Our goal here: an in-plane stress of -1.3 GPa for Hf2Se3S (P-3m1), within 0.3 GPa, by choosing the right biaxial strain in the (0001) plane. All runs are done with PBE+D3(BJ) in GPAW. You can pick from -2, -1, +1 and +2 %, and no other settings are possible for the runs.

We start at +2 % and get 2.7 GPa.

It helps to remember that more stretching needs more tensile stress. Our value is too high, so -1 % is the next setting on the right side, and it gives -1.5 GPa. This value is close enough to the target, and we stop after two runs.